The question addressed here is which pressure yields a lattice parameter c of 8.4834 Å for Ge3SnTe4 (Pmmm), within 0.0050 Å. It is answered by PBEsol calculations in VASP. Runs can be carried out at 0, 0.5, 1 and 2 GPa and at no other settings.

A first run at 0 GPa gives 8.5093 Å. The last value was found to be too high. This points to the side of 0.5 GPa, because pressure usually shortens the lattice parameters, and a value of 8.4836 Å was obtained with that setting. Since the deviation from 8.4834 Å is within the tolerance, this setting was accepted and the search was terminated after two runs.